### Screening crystals that contain molybdenum for a given maximum zone-centre phonon frequency without LO shift

Which of 13 crystals that contain molybdenum has a maximum zone-centre phonon frequency without LO shift of 396.54 cm⁻¹, within 20.00 cm⁻¹? To answer this, candidates are calculated one after another using PET-OMat-S in UPET. The mean nearest-neighbour distance of each candidate is known from earlier calculations and is listed below.

| candidate | structure | mean nearest-neighbour distance (Å) |
|---|---|---|
| TiTa2Co8Mo | P3m1 | 2.47 |
| Ta2Mo2Si7Ge | Imm2 | 2.66 |
| Ti2MoSiC2 | P-6m2 | 2.21 |
| Ta2NbMo2C5 | I4/mmm | 2.20 |
| FeMoPbP | Pm | 2.43 |
| AgMo3 | P4/mmm | 2.72 |
| NbW2MoSi8 | Cmmm | 2.63 |
| WMo3 | Fm-3m | 2.74 |
| ZrTi2MoO8 | C222 | 2.00 |
| AgMo | P4/mmm | 2.67 |
| MoGe | P2_13 | 2.52 |
| TiMoSi3Ge | C2 | 2.53 |
| Al2Mo | I4/mmm | 2.69 |

Earlier results for crystals that contain molybdenum show that those with a larger mean nearest-neighbour distance mostly have a lower maximum zone-centre phonon frequency without LO shift, and this guides the choice of candidates.

First to be calculated is TiTa2Co8Mo, with a maximum zone-centre phonon frequency without LO shift of 367.87 cm⁻¹. With the value below the target, a candidate with a smaller mean nearest-neighbour distance is needed, and FeMoPbP (2.43 Å) gives 394.66 cm⁻¹. That matches the target of 396.54 cm⁻¹ to within tolerance, so this crystal is the one sought, found after two runs.